**Screening crystals with the rutile structure for a chosen density**

The question is which of 8 crystals with the rutile structure has a density of 6.8 g/cm³, within 0.3 g/cm³. The density is calculated with TM in VASP 6.6.1, one candidate at a time. The table gives the known mean atomic mass of each candidate.

| candidate | mean atomic mass (u) |
|---|---|
| WO2 | 71.9 |
| SnO2 | 50.2 |
| IrS2 | 85.4 |
| IrO2 | 74.7 |
| HfO2 | 70.2 |
| IrSe2 | 116.7 |
| MgF2 | 20.8 |
| TiO2 | 26.6 |

In crystals with the rutile structure, as earlier results show, the density mostly rises with the mean atomic mass, being higher where the mean atomic mass is higher, and the choice follows this. The calculation for IrSe2, taken first, yields 9.5 g/cm³. Since the result lies above the target, the next candidate should have a lower mean atomic mass. The choice is IrS2 (85.4 u), giving 8.1 g/cm³. A linear estimate from the last two results places the target near a mean atomic mass of 56.3 u. The closest remaining candidate is SnO2 (50.2 u), which gives 6.8 g/cm³. This is the crystal in question, and no further candidates need be examined.